## Biaxial strain in the (11-20) plane at which LiO (P6_3/mmc) attains the wanted minimum direct gap

The biaxial strain in the (11-20) plane at which the minimum direct gap of LiO (P6_3/mmc) reaches 4.379 eV within 0.010 eV is sought. It is determined by HSE06 calculations with VASP 6.6.1. The calculations were based on structures previously relaxed with r2SCAN. Results can be obtained at -1, 0, +1 and +2 % and at no intermediate or additional settings.

A first run is made at +2 %, giving 4.311 eV.

The opening run at the outermost setting gave too low a value. The search was accordingly continued on the only side left, with +1 %, for which 4.378 eV was obtained. This result lies within the tolerance of the target value, so no further runs were made.